Let's find which of 10 crystals that contain silver reaches an elastic constant C44 of 72.34 GPa, within 3.00 GPa. The elastic constant C44 of each candidate comes from MACE-MPA-0 in MACE 0.3.16, one at a time.

Earlier calculations give us the volume per atom for each candidate. They are collected here:

```
candidate     structure  volume per atom (Å³)
LiAgBi2O6           R32                13.601
Ag2Au3Pt4Sn3      P-3m1                18.462
MgAg2SiO4           I-4                13.624
Li4ZnAg2Si          R3m                15.154
Ta2CuAgO6           R32                11.915
Ta2Ag3           I4/mmm                17.630
NiAgIr6           P-6m2                14.364
Ag2HgO2          I4/mmm                16.473
Al2Cu2Ag2Au3       P3m1                15.914
Cu2Ag2Au3Sn2       P3m1                17.986
```

Among crystals that contain silver, a larger volume per atom has mostly gone with a lower elastic constant C44 in earlier results, so we can use the volume per atom as a guide.

We start with MgAg2SiO4, and its elastic constant C44 comes out at 9.86 GPa. The result is below the target, so we pick a crystal with a smaller volume per atom, namely Ta2CuAgO6 at 11.915 Å³, and get 74.67 GPa. That is within the tolerance, so this crystal is the one we were looking for, found after two runs.